Which of 11 crystals of space group I-42m has a formation energy of -0.931 eV/atom, within 0.100 eV/atom, is settled here by calculating the candidates one after another with PBE in VASP 6.6.1. For each candidate, the volume per atom is already known from earlier calculations and is given in the following table.

| candidate | volume per atom (Å³) |
|---|---|
| LaSc2TiO6 | 12.4 |
| YScAl2O6 | 10.0 |
| Dy3Zn2Cr6 | 18.4 |
| Fe4Ge6Pb | 15.9 |
| Au3AsSe4 | 26.5 |
| CrBi2O6 | 15.3 |
| LiAg2AsO4 | 13.8 |
| LuYSc2O6 | 12.5 |
| Zr3HfO8 | 11.5 |
| BaRu2PbO6 | 12.9 |
| BaHf2SnO6 | 14.4 |

The choice of the next candidate draws on earlier results for crystals of space group I-42m: there, a larger volume per atom mostly accompanies a higher formation energy.

For LaSc2TiO6, the first candidate, the formation energy comes out as -3.076 eV/atom. To bring the value up, the next candidate is Dy3Zn2Cr6, whose volume per atom is larger at 18.4 Å³. The result is 0.215 eV/atom. The last two results, joined by a straight line, point to a volume per atom of about 16.3 Å³. With 15.9 Å³, Fe4Ge6Pb comes closest of the remaining candidates. Its result is -0.010 eV/atom. Since the value is too high, a crystal with a smaller volume per atom is chosen next. This is BaRu2PbO6, with 12.9 Å³, and it gives -1.357 eV/atom. According to a linear estimate from the last two results, the target lies at a volume per atom of about 13.8 Å³. Among those left, LiAg2AsO4 is nearest (13.8 Å³) and gives -0.985 eV/atom. With this result inside the tolerance, the search among crystals ends after five runs.